We searched for the pressure that brought the volume per atom of HfN (rock salt) to 11.10 Å³, within 0.01 Å³, using PBEsol calculations performed with VASP. The grid of settings comprised 0, 2, 4, 6 and 8 GPa only.

At 2 GPa, the initial calculation yielded 11.24 Å³. The run so far had given a value that was too high. The next setting, 6 GPa, was taken on the side indicated because pressure lowers the volume per atom. It yielded 11.10 Å³. The value was within the tolerance, and the search was complete after two runs.